# Finding a crystal with a given density among crystals that contain bismuth

We have 12 crystals that contain bismuth. We look for one with a density of 10.71 g/cm³, within 0.09 g/cm³. Each candidate is calculated separately with LDA, using SIESTA.

The mean atomic mass of each candidate is already known. It is listed below.

```
candidate      structure  mean atomic mass (u)
PbBi                R-3m                 208.1
LiBiSCl2            Cmcm                  63.8
Bi7SbTe12            R3m                 155.8
PdBi2S6             C2/m                  79.6
Al2BiSb             P4mm                  96.2
Bi4Te4SeS           C2/m                 145.7
Bi3Sb3Te6Se2S         Cm                 129.9
AgBiPI               R3m                 118.7
BaBiO3              C2/m                  78.9
Sc2InBiO6             Cm                  51.0
BiSbTe2Se             Pm                 133.0
ScIn2Bi2As         P-6m2                 127.9
```

What do earlier results tell us? For crystals that contain bismuth, the density is mostly higher when the mean atomic mass is higher. We pick candidates with this in mind.

1. Start with Sc2InBiO6. Its density is 6.92 g/cm³.
2. This is too low. So we pick a crystal with a higher mean atomic mass: Bi7SbTe12, with 155.8 u. It gives 7.94 g/cm³.
3. Too low. We move to a higher mean atomic mass and choose PbBi (208.1 u). This gives 10.74 g/cm³.

This crystal is the one we were looking for.